Among 11 crystals that contain lanthanum, I looked for one with a formation energy of −0.477 eV/atom within 0.100 eV/atom, calculating the formation energy with MACE-MPA-0 in MACE 0.3.16 for one candidate at a time. Table 1 lists the mean nearest-neighbour distance of each candidate, taken from earlier calculations.

| candidate | structure | mean nearest-neighbour distance (Å) |
|---|---|---|
| La2ZnSnO6 | R-3 | 2.140 |
| LaLuO3 | Pnma | 2.237 |
| CaLaRu2O6 | Fm-3m | 2.147 |
| LaTaSi2O8 | I-4 | 1.758 |
| La3YN | Pm-3m | 2.831 |
| LaRhSi | P2_13 | 2.616 |
| Na2LaNdO4 | I-4m2 | 2.423 |
| LaTiO3 | cubic perovskite | 2.143 |
| La8Se3S5O4 | P1 | 2.616 |
| LaAl2BiO6 | R3 | 2.021 |
| NaLaBi | I4/mmm | 3.332 |

Among crystals that contain lanthanum, a larger mean nearest-neighbour distance has in earlier calculations mostly gone together with a higher formation energy, and I relied on this to choose the next candidate.

My first calculation was for La2ZnSnO6, giving −2.651 eV/atom. Since the result is below the target, the next candidate was La3YN, with a larger mean nearest-neighbour distance of 2.831 Å. This gave −0.520 eV/atom. This crystal is therefore the one I was looking for.